# Which value of the thickness of a film with (11-20) faces brings TiTaCN (R3m) to the wanted work function

I wanted to find the thickness of a film with (11-20) faces at which TiTaCN (R3m) has a work function of 3.943 eV (tolerance 0.008 eV), so I ran the unnamed code with PBEsol at several settings. Of all the settings, only 4.6, 6.1, 7.7 and 9.2 Å are open to me for runs.

At 9.2 Å, the first result was 3.683 eV. The value from my first run was too low, and that run had used the last setting available in that direction. That left one side only, so I tried 7.7 Å and got 3.684 eV. Still not far enough, so I pushed on to 4.6 Å, which gave 3.945 eV. This meets the target of 3.943 eV within the tolerance, and I ended the search after three runs.